## Looking through crystals that contain indium for a set value of transverse speed of sound

Runs with SevenNet-l3i5 in SevenNet are made on 13 crystals that contain indium, one candidate at a time, to find one with a transverse speed of sound of 1.95 km/s to within 0.10 km/s.

For guidance, the known mean atomic mass of each candidate:

```
candidate          structure  mean atomic mass (u)
AlInMo6                 Pm-3                 89.69
AlGa3In2Sb3As3            P1                 87.99
InP                rock salt                 72.90
AlGa3In2P6              P3m1                 54.30
InSbF6                   R-3                 43.82
AlInAu          half-Heusler                112.92
InCuAgSn              Pmn2_1                101.24
Sc4InN5                 Immm                 36.47
AlGa3In2N6              P3m1                 45.82
In2SbP                  P3m1                 95.59
YAlIn2O6                  R3                 44.15
Al2In2Sb3P              Pmm2                 84.98
ScInCu2O4              P-3m1                 43.86
```

As a guide: in earlier results for crystals that contain indium, a higher mean atomic mass usually came with a lower transverse speed of sound.

A first run on Sc4InN5 returns a transverse speed of sound of 4.76 km/s.

Above target, hence a candidate with a higher mean atomic mass: InCuAgSn, with 101.24 u, giving 0.89 km/s.

By a linear estimate the target sits at a mean atomic mass of about 83.50 u, so the next candidate is Al2In2Sb3P, with 84.98 u, the nearest of those left. Result: 2.07 km/s.

The last two results, joined by a straight line, point to a mean atomic mass of about 86.63 u. Running AlGa3In2Sb3As3 (87.99 u), the nearest remaining, gives 2.02 km/s.

This crystal is the one sought, and the search ends.